The search covers 12 crystals of space group R-3m, of which one with a longitudinal speed of sound of 6.0 km/s, to within 0.2 km/s, is required. Each candidate is calculated individually with MACE-MPA-0 in MACE. The table below lists the mean nearest-neighbour distance of each candidate, taken from earlier calculations.

```
candidate   mean nearest-neighbour distance (Å)
CuScO2                                     1.91
Al2PN                                      2.22
Ti2V2WC5                                   2.12
Hf5B4C                                     2.39
BaMgC2O6                                   1.55
Mn2GaCo4Si                                 2.41
Mg3ZnSi2O8                                 1.80
Co2Ni2Cu                                   2.47
Hf2BO                                      2.34
Zn2TeSe                                    2.75
ZrTiO4                                     2.12
Lu2BiAs                                    2.93
```

Previous results for crystals of space group R-3m indicate that the longitudinal speed of sound is mostly lower where the mean nearest-neighbour distance is larger. This relation informs the selection.

The search begins with Mg3ZnSi2O8, whose longitudinal speed of sound is calculated to be 8.7 km/s. Since the value exceeds the target, the next candidate should have a larger mean nearest-neighbour distance. The choice falls on Mn2GaCo4Si (2.41 Å), which gives 6.3 km/s. Drawing a straight line through the two most recent results, the target corresponds to a mean nearest-neighbour distance of approximately 2.49 Å. The closest remaining candidate is Co2Ni2Cu, at 2.47 Å, which gives 6.0 km/s. With this value, the crystal meets the target of 6.0 km/s and the search is complete after three runs.